# The share of Ba replaced by Sr required for a target mean nearest-neighbour distance of Ba3PbO (Pm-3m)

Which share of Ba replaced by Sr gives Ba3PbO (Pm-3m) a mean nearest-neighbour distance of 2.9158 Å, within 0.0200 Å? Runs with PBEsol in VASP settle the question. Calculations are available only at the following settings: 0, 33.3, 66.7 and 100 %.

The first run, at 33.3 %, gives 2.8760 Å.

This is too low, and one run does not show which way to go. A second run at 0 % gives 2.9514 Å. No available setting meets the target of 2.9158 Å. The results for the neighbouring settings 0 % and 33.3 % bracket it, but neither lies within the tolerance. The closest is 0 %, with 2.9514 Å. A straight line between the two results reaches the target at about 16 %.